## Finding the thickness of a film with (110) faces that gives GaP (zinc blende) a prescribed surface energy

The question to be answered is at which thickness of a film with (110) faces the surface energy of GaP (zinc blende) reaches 0.997 J/m², within 0.006 J/m². It is answered by calculations with PBE+D3(BJ) in GPAW. The settings at which a calculation may be performed are restricted to 3.9, 7.8, 11.7 and 15.6 Å.

At 15.6 Å, the calculation yields 1.015 J/m². A result that is too high was obtained at the extreme setting used first. Hence only the settings on the remaining side need be considered. With 11.7 Å, the value 1.012 J/m² is found. The last step went in the right direction but not far enough, so the setting is moved further, to 3.9 Å. This gives 0.821 J/m². As the target lies between the outcomes at 3.9 Å and 11.7 Å, the next run is placed at 7.8 Å. This yields 0.996 J/m². With 0.996 J/m² at 7.8 Å, the result lies within the tolerance, and the search is ended after four runs.